The aim is the biaxial strain in the (001) plane at which Na2Li3F5 (I4/mmm) has a band gap of 7.899 eV (tolerance 0.040 eV). Runs were done with r2SCAN in VASP 6.6.1. The input structures are PBEsol-relaxed. The setting can only take the values -3, -1.5, 0, +1.5 and +3 %.

The initial calculation at +3 % gives 7.547 eV. Result of the first run is too low, and it was taken at the outermost setting. The search therefore continues on the only side left, with +1.5 %, giving 7.727 eV. A straight line through the last two runs hits the target at about +0.1 %. The nearest available setting is 0 %, which gives 7.913 eV. That is close enough to 7.899 eV to be within the tolerance, so no further runs are needed.